We wanted to find the biaxial strain in the (100) plane at which TiTa4WC6 (C2/m) had a mean nearest-neighbour distance of 2.199 Å, give or take 0.002 Å. For that we ran r2SCAN in VASP. Only the settings -2.4, -1.2, 0, +1.2 and +2.4 % are admissible for the calculations.

To begin with we ran at −1.2 %, and the result was 2.189 Å. Since stretching a crystal usually moves its atoms apart, and our value was too low, we went to 0 % next. It came out at 2.200 Å.

This was close enough to 2.199 Å, so no further runs were needed. Between the runs, an interpolation put exactly 2.199 Å at roughly −0.11 %.